## Finding the pressure that gives WMo3Te5S3 (Pm) the wanted effective hole mass

Here's a search for the pressure at which WMo3Te5S3 (Pm) has an effective hole mass of 2.18 mₑ (tolerance 0.01 mₑ). All runs are GLLB-SC, done in GPAW 26.7.0. The crystal structures were relaxed beforehand with a different method, rev-vdW-DF2. Keep in mind that runs are only possible at 1, 2, 3 and 4 GPa, so the answer has to be one of those settings.

Starting at 4 GPa, the result is 2.13 mₑ. Since the first run used an extreme setting and its value was too low, the search can only move one way from there. The next run, with 3 GPa, gave 2.18 mₑ. This one is inside the tolerance, which ends the search.